Calculations with PBEsol+D3(BJ) in SIESTA serve to find the biaxial strain in the (0001) plane at which the density of Bi3Sb (R3m) equals 9.62 g/cm³ within 0.01 g/cm³. Calculations are available only at 0, +0.5, +1 and +1.5 %.

At 0 %, the first run yields 9.65 g/cm³. It is known that stretching a crystal usually lowers its density. As the current value is too high, the next run uses +0.5 % and gives 9.61 g/cm³. This falls within the tolerance, which concludes the search.